# Matching a desired change in volume per atom among point defects in crystals that contain nitrogen

Among 11 point defects in crystals that contain nitrogen, the search looks for one whose change in volume per atom comes to 0.976 %, give or take 0.200 %, calculating candidates one by one with PBEsol in VASP. The table below gathers the distance to the site's neighbours of each candidate, taken from earlier calculations.

```
candidate,crystal structure,defect,mean distance to neighbours (Å)
Nb2MoN3,P-6m2,"B-doped, cell of 24 atoms",2.2176
Al2InPN2,P3m1,25% C,2.0735
TiMoN2,P3m1,"In-doped, cell of 32 atoms",2.3172
Al5GaN6,R3,16.7% C,1.9722
ZrNb5CN5,P3m1,20% O,2.2992
In2AsN,P-4m2,25% Si,2.5506
AlIn3AsN3,Pm,"16.7% Sn, +2.4% biaxial strain in the (100) plane",2.1712
ScAlN2,R-3m,"Si-doped, cell of 28 atoms",1.9879
YAl2N3,Cmc2_1,8.33% Zn,2.0160
Hf3NbN4,Pm-3m,6.25% Se,2.5103
ZrTiVN3,P3m1,"P-doped, cell of 24 atoms",2.3412
```

Among point defects in crystals that contain nitrogen, the distance to the site's neighbours and the change in volume per atom tend to rise together in earlier results, so a larger distance to the site's neighbours points to a larger change in volume per atom. This helps decide where to look. For In2AsN with 25% Si, the first crystal tried, the result is 7.442 %. Since the value is above the target, the search moves to a crystal with a smaller distance to the site's neighbours, namely YAl2N3 with 8.33% Zn (2.0160 Å), which gives 0.702 %. A straight line through the last two results puts the target at a distance to the site's neighbours of about 2.0377 Å. Of the crystals left, Al2InPN2 with 25% C comes closest with 2.0735 Å, and it gives 1.044 %. This is within the tolerance of the target value, so this crystal is the answer.